Among 9 crystals of three elements, we look for one whose longitudinal speed of sound is 4.017 km/s, give or take 0.050 km/s, using PET-OMAD-S+D3(BJ) in UPET to calculate one candidate after another.

For each candidate, the table below gives its mean atomic mass, which is known beforehand.

| candidate | mean atomic mass (u) |
|---|---|
| Mg3Cd5S8 (Pm) | 55.7 |
| Ga5As4P (R3m) | 67.9 |
| Ga3AlN4 (P3m1) | 36.5 |
| In4As3P (Amm2) | 89.4 |
| AlGa4Sb5 (R3m) | 91.5 |
| In2AsP (P-4m2) | 83.9 |
| Ga2AsP (P3m1) | 61.3 |
| LiGaSe2 (P-3m1) | 58.7 |
| Cd2SeS (P-4m2) | 84.0 |

A pattern from earlier results for crystals of three elements helps here: those whose mean atomic mass is higher mostly have a longitudinal speed of sound that is lower. The first candidate is In2AsP, with a longitudinal speed of sound of 4.346 km/s. The result is too high. Aiming lower, we pick a candidate with a higher mean atomic mass, namely In4As3P with 89.4 u, and obtain 4.173 km/s. The value is above the target, so the next choice is AlGa4Sb5, with a higher mean atomic mass of 91.5 u, and it gives 4.023 km/s. That is close enough to the target to end the search, after three runs, with this crystal.